It was to be determined which of 11 crystals that contain silicon has a minimum direct gap of 0.968 eV within 0.100 eV. Candidates were calculated one after the other using SIESTA at the WC level. The geometries used were obtained from a preceding relaxation with PBEsol.

For all candidates, the mean atomic mass was known beforehand. The values are given below.

```
candidate,mean atomic mass (u)
Sc2SiGeO7 (Cm),28
Sc2Si2O7 (C2/m),23
TiSiC2 (P3m1),25
SiP2O7 (P6_3/m),20
SiGeO4 (C222_1),27
HfSi4C5 (R3m),35
Si3GeO8 (C2/m),24
SiGe3O8 (P2),31
Si5Ge (Imm2),36
Si3Ge3N8 (C2),30
Sr3SiS (P3m1),65
```

For crystals that contain silicon, it was found earlier that the minimum direct gap is mostly smaller where the mean atomic mass is higher. This trend is used in selecting candidates.

For Sc2SiGeO7, calculated first, the result was 4.555 eV.

The value exceeds the target. Accordingly, Sr3SiS, whose mean atomic mass is higher at 65 u, was calculated next and yielded 0.686 eV.

A result below the target was obtained, so Si5Ge was selected, having a lower mean atomic mass of 36 u. The calculation gave 0.950 eV.

This crystal is therefore the one that was sought, and the search is ended.